At what pressure does the minimum direct gap of ScAgSe2 (P-3m1) come to 0.845 eV, within 0.006 eV? I answered this with LDA calculations in FLEUR. Prior to the calculations reported here, each structure was relaxed with PBEsol. For this part of the report, the only settings that could be modelled were 0, 1, 2 and 3 GPa.

Starting at 0 GPa gives a value of 0.926 eV. The first run used the setting at one end of the available range, and the value it gave was too high. This meant that only the settings on one side of it were left to try, so the next run used 2 GPa, which gave 0.845 eV. Since this is within the tolerance, the search stopped at this point, having taken two runs.